Out of 8 films with (001) faces that contain carbon we seek one whose surface energy is 1.65 J/m² to within 0.05 J/m², computing the surface energy for one candidate at a time with PBE in the unnamed plane-wave code. The following values of mean nearest-neighbour distance come from earlier calculations on the candidates.

```
candidate	crystal structure	film	mean nearest-neighbour distance (Å)
NbC(001)	rock salt	11.2 Å	2.186
Ta2C(001)	Fd-3m	4.4 Å	2.168
Ti6CN5(001)	Cmmm	19.2 Å	2.095
HfTa2C3(001)	Immm	9.6 Å	2.212
HfC(001)	rock salt	11.6 Å	2.280
TiC(001)	rock salt	10.7 Å	2.127
Hf2TiCN2(001)	I4/mmm	20.6 Å	2.200
CO2(001)	P4_12_12	4.2 Å	1.297
```

In earlier results for films with (001) faces that contain carbon, those with a larger mean nearest-neighbour distance mostly also had a higher surface energy. This trend is used to decide which candidate to try next. Candidate 1 is Ta2C(001), giving 2.31 J/m². The value is too high, so the search turns to a smaller mean nearest-neighbour distance: Ti6CN5(001), at 2.095 Å, gives 1.14 J/m². Assuming a linear relation through the last two results, the target corresponds to a mean nearest-neighbour distance of about 2.127 Å. The remaining candidate closest to this is TiC(001), with a mean nearest-neighbour distance of 2.127 Å, and it yields 1.64 J/m². That is within the tolerance, so this is the crystal the search was meant to find.